Using CP2K with LDA, I went through 12 films that contain antimony one at a time to find one with a band gap of 0.50 eV, within 0.06 eV.

From earlier calculations, the mean nearest-neighbour distance of each candidate is already known:

```
candidate	crystal structure	film	mean nearest-neighbour distance (Å)
Ga2BSb2As(100)	Imm2	4.0 Å	2.2056
AlGaSbP(11-20)	R3m	4.1 Å	2.3608
BiSbTe2S(010)	Pm	14.7 Å	2.7303
AlIn2SbP2(010)	Imm2	10.7 Å	2.5007
NiSb(10-10)	NiAs type	13.6 Å	2.5060
Ni3Sb2As4(111)	–	10 Å, Sb at the surface	2.4766
AlSb(110)	zinc blende	11.0 Å	2.6279
SbAs(0001)	–	7 Å, As at the surface	2.8058
SnSb(0001)	–	7 Å, Sn at the surface	2.8396
Si15Sb2N18(0001)	–	7 Å, Sb at the surface	1.7891
GaInSb2(11-20)	P3m1	4.5 Å	2.6227
GaSb(110)	zinc blende	4.3 Å	2.5779
```

Past results on films that contain antimony point one way. A larger mean nearest-neighbour distance usually comes with a smaller band gap, and that helps decide what to try.

First candidate: BiSbTe2S(010). Its band gap comes out at 0.38 eV. That's too low, so next is a crystal with a smaller mean nearest-neighbour distance: AlSb(110), at 2.6279 Å. It gives 0.51 eV. This result fits, so this crystal is the answer and the search ends.